For Al3BSb2As2 (Amm2), the share of Al replaced by In is varied until the lattice parameter a equals 4.09 Å within 0.01 Å. Each run uses r2SCAN in GPAW 26.7.0. Only the settings 0, 33.3, 66.7 and 100 % are accessible to the calculations.

Starting point: 0 %, with a result of 4.03 Å.

The first run used the outermost setting and gave a value that is too low. Only settings on one side remain, so the next run uses 33.3 %. It gives 4.08 Å. The value is within the tolerance. The search ends.